## Mg3Br4F2 (I4/mmm): minimum direct gap controlled by biaxial strain in the (001) plane

A series of PBEsol calculations with VASP 6.6.1 was used to identify the biaxial strain in the (001) plane at which the minimum direct gap of Mg3Br4F2 (I4/mmm) comes to 3.242 eV, within 0.009 eV. Calculations are available only at the following settings: -1.2, 0, +1.2 and +2.4 %.

At 0 %, the calculation gives 3.309 eV.
This lies above the target. A second run at +2.4 %, needed to determine the direction of change, yields 3.176 eV.
A straight line through the last two runs reaches the target at about +1.2 %. The nearest available setting, +1.2 %, gives 3.247 eV.
This agrees with the target of 3.242 eV within the tolerance, and the search ends after three runs.